Tuning the volume per atom of ThBi2 (P4/nmm) by pressure

Calculations with PET-OMat-S in UPET 0.3.1 were used to locate the pressure at which the volume per atom of ThBi2 (P4/nmm) came to 32.50 Å³, within 0.09 Å³. Only the settings 0, 1, 2 and 4 GPa were available for the calculations.

The starting point was 4 GPa, with a result of 30.74 Å³.

The result was too low, so the next setting was taken on the side indicated by the relation that pressure lowers the volume per atom. 1 GPa was then calculated, giving 32.04 Å³.

A linear estimate based on the last two runs gave about −0.1 GPa, and the next calculation was made at the nearest setting, 0 GPa. It gave 32.55 Å³.

This value fell within the tolerance, so the search was concluded after three runs.